The aim here is to find which of 11 crystals that contain cobalt has a formation energy of −0.793 eV/atom within 0.040 eV/atom, calculating the formation energy with HSE06 in the unnamed plane-wave code for one candidate at a time.

Each candidate's mean atomic mass, available before the search, appears in the table below.

| candidate | mean atomic mass (u) |
|---|---|
| Al6Co2RhRu3 (Cmmm) | 57.2 |
| Co2IrSn3 (Cmmm) | 111.0 |
| CoPd5C2 (C2) | 76.9 |
| Al4CoNi2Ir (Pmmm) | 59.6 |
| CoSi (CsCl type) | 43.5 |
| Co2SnPb3 (Fmm2) | 143.0 |
| Co2NiPt5 (I4/mmm) | 144.0 |
| SrCoGe2O6 (C2/c) | 38.8 |
| Nb5Co4W (P4/mmm) | 88.4 |
| FeCoRuGe (F-43m) | 72.1 |
| CoPd2W2Si4 (P3m1) | 83.5 |

Among crystals that contain cobalt, a higher mean atomic mass has mostly gone along with a higher formation energy in earlier results, which served as a guide in this search.

The search begins with CoPd5C2, which gives a formation energy of 0.221 eV/atom. To bring the value down, the search moves to a lower mean atomic mass and takes SrCoGe2O6 (38.8 u), which gives −2.038 eV/atom. From a straight line through the last two results, the target should lie at a mean atomic mass of about 59.8 u. Among the remaining crystals, Al4CoNi2Ir, at 59.6 u, is closest and gives −0.747 eV/atom. A linear estimate from the two latest results places the target near a mean atomic mass of 58.9 u, so Al6Co2RhRu3, whose mean atomic mass of 57.2 u is the closest among those remaining, is next. It gives −0.809 eV/atom. That matches −0.793 eV/atom within the tolerance, so this crystal is the one being looked for.